Among 10 crystals that contain tellurium, the one with a minimum direct gap of 0.86 eV is to be found, to within 0.02 eV. The candidates are calculated one at a time in CP2K with LDA. For the relaxation of the crystal structures, which was done before these calculations, r2SCAN+rVV10 had been used.

For all candidates, the mean atomic mass is known in advance. It is given in the table below.

```
candidate,mean atomic mass (u)
Sn4TeSeS2 (Pm),93.19
Ge2Sb4Te5Se3 (Cm),107.66
Ge4TeSeS2 (Pm),70.15
Bi3SbTe5Se (Cm),146.57
GeSb4Te7 (P-3m1),121.07
Mo4Te5S3 (Cm),93.17
GeBiSb3Te7 (P3m1),128.34
Pb4TeSeS2 (Pm),137.44
Sc2Ge2Te5 (P-3m1),97.02
ScInTe3 (Cmc2_1),108.52
```

In earlier results for crystals that contain tellurium, crystals with a higher mean atomic mass mostly showed a smaller minimum direct gap. Candidates are therefore picked with this trend in mind. The search is started with ScInTe3. Its minimum direct gap comes out as 0.46 eV. This result is too low, so a crystal with a lower mean atomic mass is chosen next: Ge4TeSeS2, whose mean atomic mass is 70.15 u. It gives 0.85 eV. This crystal is therefore the one that was looked for, and the search is complete.